Using r2SCAN in VASP, I searched for the share of Pb replaced by Cd at which the mean nearest-neighbour distance of CsPbBr3 (cubic perovskite) equals 3.0020 Å, within a tolerance of 0.0020 Å. The calculations can only be carried out at 0, 25, 50, 75 and 100 %, so the answer is limited to these settings.

I began at 0 %, which gave 3.2141 Å.
With the extreme setting of the first run giving too high a result, every remaining candidate lay on a single side of it. Of these, 25 % was tried next, and the calculation returned 3.1216 Å.
A linear estimate based on the last two runs gives about 57 %, so I took the nearest available setting, 50 %. It gave 3.0475 Å.
Drawing a straight line through the last two results, one arrives at about 65 %. The closest setting available is 75 %, and it gave 3.0072 Å.
The direction was right, though the step was too small. A run further on, at 100 %, gave 3.0022 Å.
As this is within the tolerance, no further runs were needed. The search took five runs in total.